We seek the pressure at which Li2TaNbO6 (R-3) has a density of 6.165 g/cm³, within 0.030 g/cm³. The answer comes from PET-OMat-S+D3(BJ) calculations in UPET 0.3.1. Only the settings 0, 2, 4 and 8 GPa are available for runs.

The search begins at 8 GPa, with a result of 6.251 g/cm³. The current result is too high. Because pressure raises the density, the search turned to 2 GPa, which gave 6.030 g/cm³.

The last two runs suggest, on a straight line, about 5.7 GPa. So the next run is at 4 GPa, the nearest setting. It gives 6.107 g/cm³. Two neighbouring settings, 4 GPa and 8 GPa, bracket the target of 6.165 g/cm³. Their results both fall outside the tolerance. No other settings lie between them. The best is 4 GPa, with 6.107 g/cm³. Interpolating in a straight line gives about 5.6 GPa.